### Reaching a set density in SiSn (zinc blende) by varying the biaxial strain in the (111) plane

The question is which biaxial strain in the (111) plane gives SiSn (zinc blende) a density of 4.512 g/cm³, to within 0.010 g/cm³. I answered it with SCAN0 calculations in VASP. Runs are only available at -0.75, 0, +0.75 and +1.5 %.

A first run at 0 % gives 4.585 g/cm³. Stretching a crystal usually lowers its density. With the current value too high, that points to +0.75 %, and the run there gives 4.531 g/cm³. Right direction, but not far enough, so next is +1.5 %: 4.479 g/cm³. +0.75 % and +1.5 % sit next to each other and their results straddle 4.512 g/cm³, but both fall outside the tolerance. The nearer one is +0.75 %, at 4.531 g/cm³. A linear estimate between them gives roughly +1.02 %.

All runs, in the order they were made:

```
strain (%)  density (g/cm³)
0                     4.585
0.75                  4.531
1.5                   4.479
```